The aim was to find the strain along [0001] under uniaxial stress at which the electronic permittivity of AlAgO2 (P6_3/mmc) reached 6.146, within 0.008. Calculations with PBEsol+D3(BJ) in the unnamed plane-wave code were used. Runs were possible only at 0, +1, +2 and +3 %.

The first run, at 0 %, gave 6.057. Run 1, at the end of the range, fell short of the target. The search therefore continued on the one remaining side with +2 %, which gave 6.147. This was within the tolerance, and the search for 6.146 ended after two runs.